Pressure as a handle on the lattice parameter b of LaScAl2O6 (Imm2)

At which pressure does the lattice parameter b of LaScAl2O6 (Imm2) reach 7.3844 Å, to within 0.0030 Å? We answer this with PBEsol calculations in SIESTA. Keep in mind that runs can be done only at 0, 1.5, 3 and 4.5 GPa.

Starting at 0 GPa, we get 7.4036 Å. The value so far is too high. Since pressure usually shortens the lattice parameters, the next run uses 1.5 GPa, which gives 7.3823 Å.

That is within the tolerance, which ends the search after two runs. By interpolation, the setting for exactly 7.3844 Å is about 1.35 GPa.